# Finding the biaxial strain in the (0001) plane that sets the strain normal to the plane of Cu5Au3Sb8 (P-3m1)

We wish to know the biaxial strain in the (0001) plane at which the strain normal to the plane of Cu5Au3Sb8 (P-3m1) comes to -0.84 %, give or take 0.20 %. Calculations with MACE-MPA-0, carried out in MACE 0.3.16, will settle the question. Runs are available at -2, -1, +1 and +2 % only, so the answer must be sought among these settings.

The first run, at -1 %, gives 1.12 %. As the current value is too high and a crystal that is stretched in a plane usually gets thinner across it, the search moves to +1 %. This gives -0.97 %. This lies within the tolerance, so we are finished after two runs. Interpolated between the runs, the setting for exactly -0.84 % comes out at about +0.88 %.